The question for LaPd2As2 (I4/mmm) is which share of As replaced by P gives a mean nearest-neighbour distance of 2.5500 Å within 0.0050 Å. Runs with r2SCAN in VASP 6.6.1 settle it. The setting can take the values 0, 25, 50, 75 and 100 %, and runs at intermediate settings are not possible.

At 50 %, the first result is 2.5792 Å.
This is too high, and one run does not show which way to go. A second run at 75 % gives 2.5519 Å.
At 75 % the result, 2.5519 Å, is close enough to 2.5500 Å. That ends the search after two runs.